### Dependence of the mean nearest-neighbour distance of Zn3CdHgS5 (R3m) on biaxial strain in the (11-20) plane

The biaxial strain in the (11-20) plane is varied until the calculated mean nearest-neighbour distance of Zn3CdHgS5 (R3m) comes within 0.0010 Å of 2.3639 Å. All runs use Stillinger-Weber in LAMMPS 22 Jul 2025. No settings other than -2.25, -1.5, -0.75 and 0 % are accessible to calculation.

A first calculation at -2.25 % gives a value of 2.3566 Å.

At this stage the result was too low. It is known that stretching a crystal usually moves its atoms apart. Accordingly, the search moved to -1.5 %, where the calculated value was 2.3642 Å.

As this is within the tolerance of the target value, no further runs were made. The search required two runs.

Interpolation between the runs places exactly 2.3639 Å at about -1.530 %.